Among 13 crystals of space group I4_1/amd, one with a minimum direct gap of 4.42 eV within 0.20 eV is sought. r2SCAN calculations in VASP treat one candidate at a time.

Earlier calculations provide the formation energy for all candidates, as shown here.

| candidate | formation energy (eV/atom) |
|---|---|
| LiAlO2 | -3.004 |
| NaBiTe2 | -0.602 |
| MgCrO4 | -2.154 |
| ZrO2 | -3.755 |
| HfSiO4 | -3.528 |
| HfTiSe4 | -1.097 |
| ScPO4 | -3.217 |
| LiGaO2 | -2.202 |
| YAsO4 | -2.663 |
| LiInS2 | -1.067 |
| MgZnO2 | -2.304 |
| CaZnO2 | -2.369 |
| Si2Ge | 0.010 |

Within crystals of space group I4_1/amd, earlier data link a higher formation energy with a smaller minimum direct gap in most cases. This guides the choice, and the rule is not applied beyond crystals of space group I4_1/amd.

MgCrO4 comes first and gives 2.09 eV. Below target, so a lower formation energy is needed. HfSiO4, at -3.528 eV/atom, gives 6.41 eV. A linear estimate through the last two points gives a formation energy of about -2.895 eV/atom, so LiAlO2, at -3.004 eV/atom, is next. It yields 7.47 eV. With LiAlO2, the result moved the wrong way despite its formation energy. Other factors play a part, and the search goes on. The next candidate, LiGaO2, has a higher formation energy of -2.202 eV/atom and gives 4.53 eV. This crystal is the one sought, and the search ends after four runs.